# Finding the biaxial strain in its plane that gives CdI2 (single layer) the wanted electron affinity

At which biaxial strain in its plane does the electron affinity of CdI2 (single layer) reach 3.922 eV, within 0.009 eV? To answer this, we ran PBEsol calculations in GPAW 26.7.0. We only have calculations at -3, -1.5, 0, +1.5 and +3 %, so those are the settings to choose from.

Starting at 0 %, we get 3.829 eV. That is too low, and one run doesn't show which way to go, so a second run follows at -1.5 %. It gives 3.786 eV. Drawing a straight line through the last two results puts the target near +3.2 %. The nearest setting we can use is +3 %, with a result of 3.920 eV. That counts as a match for the target, and the search ends here after three runs.